This section describes how I searched for the share of Te replaced by S at which the mean nearest-neighbour distance of WMoTe4 (single layer) equals 2.61 Å within 0.02 Å, with calculations at the PBE level in Quantum ESPRESSO. Only 0, 25, 50, 75 and 100 % can be used as settings.

I started at 0 %, which gives 2.76 Å.
First run: an extreme setting, and the value is too high. There is nothing further out in that direction, so the search moves the other way. 25 % gives 2.60 Å.
The value is within the tolerance, so the search was complete after two runs.